Search over biaxial strain in the (100) plane for a given mean nearest-neighbour distance in TiMo3N4 (P2/m)

MACE-MPA-0 calculations in MACE 0.3.16 are used to find at which biaxial strain in the (100) plane the mean nearest-neighbour distance of TiMo3N4 (P2/m) equals 2.152 Å, within 0.001 Å. The accessible settings are limited to -2.4, -1.6, -0.8 and 0 %, and no intermediate values can be run.

The search starts at -2.4 %, which gives 2.130 Å.

It is known that stretching a crystal usually moves its atoms apart. With the current value too low, the search moves to -1.6 %, and the run returns 2.137 Å.

From a linear estimate through the last two runs, the target lies near +0.11 %. The run at 0 %, the closest available, gives 2.153 Å.

The search is complete, since this value is within the tolerance.

Below, each run described above appears in the sequence in which it was performed.

```
strain (%)  mean nearest-neighbour distance (Å)
-2.4                                      2.130
-1.6                                      2.137
0                                         2.153
```